### Which of the crystals of space group P3m1 has the wanted transverse speed of sound

Calculations in the unnamed plane-wave code with PBEsol give the transverse speed of sound of one candidate at a time. The search covers 9 crystals of space group P3m1. The target is 4.0 km/s, within 0.1 km/s.

From earlier calculations, we already have the mean nearest-neighbour distance for each candidate:

```
candidate   mean nearest-neighbour distance (Å)
TaNbGe                                   2.6217
AlNiCu                                   2.4589
Hf2TiCN2                                 2.2009
TaWMoP3                                  2.4556
In3NiCu                                  2.6189
AgRhIr2                                  2.6762
NiCuRu2                                  2.5163
Al2CuRh                                  2.5018
Cd4Hg2SeS5                               2.5366
```

Earlier results for crystals of space group P3m1 show a trend. Those with a larger mean nearest-neighbour distance mostly have a lower transverse speed of sound. This guides the choice.

The first candidate is NiCuRu2. Its transverse speed of sound comes out at 3.1 km/s. This falls short. A smaller mean nearest-neighbour distance should help, so TaWMoP3 is tried. Its mean nearest-neighbour distance is 2.4556 Å, its result 3.6 km/s. The value is below the target. Next is Hf2TiCN2, with a smaller mean nearest-neighbour distance of 2.2009 Å. It gives 4.0 km/s. This is within the tolerance. It is the crystal we were looking for.